Objective: the biaxial strain in the (0001) plane at which GaAlAs2 (P3m1) has a maximum zone-centre phonon frequency without LO shift of 369.65 cm⁻¹, to within 0.80 cm⁻¹. Method: PBE+D3(BJ) as implemented in VASP 6.6.1. Calculations are available only at the following settings: -2.4, -1.6, -0.8 and 0 %.

The search starts at 0 %, giving 359.07 cm⁻¹. With the first result, obtained at the end of the range, lying below the target, the remaining candidates all lie on one side. -1.6 % follows and yields 369.69 cm⁻¹. This meets the target of 369.65 cm⁻¹ within tolerance, and the search stops.